### Finding the strain along [110] under uniaxial stress that gives SiO2 (rutile) a target volume per atom

The task is to find the strain along [110] under uniaxial stress at which the volume per atom of SiO2 (rutile) reaches 7.70 Å³, within 0.01 Å³. Each run is a BKS calculation in LAMMPS. Runs are available only at the following settings: 0, +1.5, +3 and +4.5 %.

Starting at 0 %, the run returns 7.62 Å³. +1.5 % is chosen next because the value is too low and stretching a crystal usually gives it more volume. The calculation returns 7.70 Å³. The target of 7.70 Å³ is met within the tolerance after two runs.